### Screening crystals of space group P4/mmm that contain molybdenum for a target Fermi velocity

The task is to find which of 8 crystals of space group P4/mmm that contain molybdenum has a Fermi velocity of 6.9 ×10⁵ m/s, within 0.1 ×10⁵ m/s. The Fermi velocity is calculated for one candidate at a time with PBEsol in CP2K 2026.2.

The table below lists the mean nearest-neighbour distance of each candidate, taken from earlier calculations.

\begin{tabular}{lr}
\hline
candidate & mean nearest-neighbour distance (Å) \\
\hline
NbRu2Mo & 2.705 \\
WMoN2 & 2.148 \\
ReMo3 & 2.700 \\
TaNbMo2 & 2.773 \\
NbVMo2 & 2.712 \\
TaMoCN & 2.163 \\
NbWMo2 & 2.751 \\
NiMoSi2 & 2.537 \\
\hline
\end{tabular}

For crystals of space group P4/mmm that contain molybdenum, earlier results indicate that the Fermi velocity is mostly higher where the mean nearest-neighbour distance is larger. This trend is used to select the next candidate. For the first candidate, NbRu2Mo, the Fermi velocity comes out as 4.7 ×10⁵ m/s. As the result lies below the target, TaNbMo2 is chosen next for its larger mean nearest-neighbour distance of 2.773 Å. It yields 7.5 ×10⁵ m/s. The last two results, taken on a straight line, reach the target at a mean nearest-neighbour distance of approximately 2.758 Å. The candidate closest to this value is NbWMo2 (2.751 Å), for which the result is 7.4 ×10⁵ m/s. With the value too high, the next choice is NbVMo2, whose mean nearest-neighbour distance of 2.712 Å is smaller. The calculation gives 7.0 ×10⁵ m/s. The value is within the tolerance of the target, so this is the crystal that was looked for, and four runs were needed.